At which biaxial strain in the (010) plane does the volume per atom of VSiGe (F222) come to 14.03 Å³, within 0.03 Å³? This is determined from PET-OMat-S calculations carried out in UPET. The set of settings at which runs are possible is limited to 0, +0.8, +1.6 and +2.4 %.

The initial run is made at 0 % and yields 13.81 Å³. The current value is too low. It is known that stretching a crystal usually gives it more volume. The search therefore moves to +0.8 %, which yields 13.97 Å³. The change was in the right direction but insufficient, so the next run is made further on, at +1.6 %. It yields 14.14 Å³. Neither +0.8 % nor +1.6 % gives a result within the tolerance, although they are neighbouring settings and the target, 14.03 Å³, lies between their results. The closest result is 13.97 Å³, for +0.8 %. A linear estimate places the target at about +1.08 %.